### Tuning the minimum direct gap of WMoO6 (P4cc) by pressure

Aim: find the pressure at which WMoO6 (P4cc) has a minimum direct gap of 0.87 eV (tolerance 0.01 eV). Method: PBEsol, run in SIESTA. Possible settings for the runs: 0, 2.5, 5 and 7.5 GPa only.

Began at 0 GPa and got 0.66 eV.

A value below the target at the end of the range leaves only one direction open. The run with 2.5 GPa comes next and gives 0.76 eV.

Drawing a straight line through the last two points puts the target near 5.2 GPa. The closest setting on offer is 5 GPa. Result: 0.82 eV.

From a linear estimate the target lies at about 7.1 GPa. The run at 7.5 GPa, as near as is available, gives 0.87 eV.

This is close enough to 0.87 eV, so the search ends here, after four runs.